Which share of Co replaced by Cu brings In2CoAu (Cmmm) to the target density?

Using PBE in VASP, we look for the share of Co replaced by Cu at which In2CoAu (Cmmm) has a density of 9.80 g/cm³, give or take 0.02 g/cm³. We can only run the calculation at 0, 33.3, 66.7 and 100 %.

At 33.3 %, the first run gives 9.71 g/cm³. This is below the target, and one point is not enough to show which way to move. A second run at 66.7 % gives 9.61 g/cm³. Drawing a straight line through the last two results puts the target at about 3 %. We run at 0 %, the closest setting available, and get 9.80 g/cm³. This meets the target of 9.80 g/cm³ within the tolerance, so no further runs are needed.

All of the runs mentioned above are gathered in the following table, in the order they were made.

```json
[
  {"share replaced (%)": 33.3, "density (g/cm³)": 9.71},
  {"share replaced (%)": 66.7, "density (g/cm³)": 9.61},
  {"share replaced (%)": 0, "density (g/cm³)": 9.80}
]
```